This search asks which of 12 crystals that contain cobalt has a volume per atom of 11.3 Å³, within 0.5 Å³. We calculate the volume per atom with r2SCAN in the unnamed code, one candidate at a time.

Below, we list the mean atomic mass that is already known for each candidate.

| candidate | mean atomic mass (u) |
|---|---|
| CoO (rock salt) | 37.5 |
| CoSn3 (Cu3Au type) | 103.8 |
| CoSn (P6/mmm) | 88.8 |
| CoHg3 (Cu3Au type) | 165.2 |
| Co2Si (Pnma) | 48.7 |
| CoRu3 (Cu3Au type) | 90.5 |
| CoSi (CsCl type) | 43.5 |
| CoSn3 (Fm-3m) | 103.8 |
| TiCo (R-3m) | 53.4 |
| La2FeCo2C (Immm) | 77.3 |
| ZrCo3B2 (P6/mmm) | 48.3 |
| AlCo3 (Cu3Au type) | 50.9 |

This trend holds for crystals that contain cobalt in earlier results: as the mean atomic mass gets higher, the volume per atom mostly gets larger. It guides which candidate comes next.

We start with CoSi, whose volume per atom comes out as 10.5 Å³.

That is too low, so the next candidate has a higher mean atomic mass: Co2Si, at 48.7 u. It gives 10.4 Å³.

With Co2Si, the value moves away from the target, which shows that the mean atomic mass is not the only factor at work. Since the value is too low, we move to a higher mean atomic mass and calculate TiCo (53.4 u), which yields 13.3 Å³.

To bring the value down, the next candidate is AlCo3, with a lower mean atomic mass of 50.9 u. It gives 11.5 Å³.

This crystal meets the target, and the search ends.